Finding a given minimum direct gap among crystals of four elements

We look for a minimum direct gap of 4.41 eV, within 0.20 eV, among 12 crystals of four elements. Each candidate gets its own HSE06@PBE calculation in GPAW. Structure relaxation was done separately, with LDA.

For guidance, here is the known mean atomic mass of each candidate:

```
candidate	structure	mean atomic mass (u)
GaIn2AsP2	P3m1	72.7
Mg4ZnCdO6	P2/m	30.9
ZnCd2Te2Se	Imm2	104.1
YAlGa2P4	Pm	47.4
Zn3BeCd4Se8	Pm	80.4
SiSnCO6	P2	28.3
HfGeSn2O8	Cmm2	51.4
Ca2ZrSnO6	P4/mmm	38.6
Li2TaSbO6	R3	41.3
Bi5SbTe5Se4	Cm	141.4
Zn4Si3GeAs8	P-4	63.6
AlGaInN3	P2_1	42.3
```

Among crystals of four elements, those with a higher mean atomic mass mostly have a smaller minimum direct gap. We use this trend to choose the next candidate.

For the first candidate, Bi5SbTe5Se4, the minimum direct gap is 0.28 eV. The result is below the target, so we pick a crystal with a lower mean atomic mass. This is Zn4Si3GeAs8, with 63.6 u. It yields 1.65 eV. Below target. We move to a lower mean atomic mass and calculate SiSnCO6, at 28.3 u. This gives 4.77 eV. A linear estimate from the last two results points to a mean atomic mass of about 32.4 u. The closest candidate left is Mg4ZnCdO6, with 30.9 u. Its result is 4.46 eV. The result matches the target within the tolerance. The search ends with this crystal after four runs.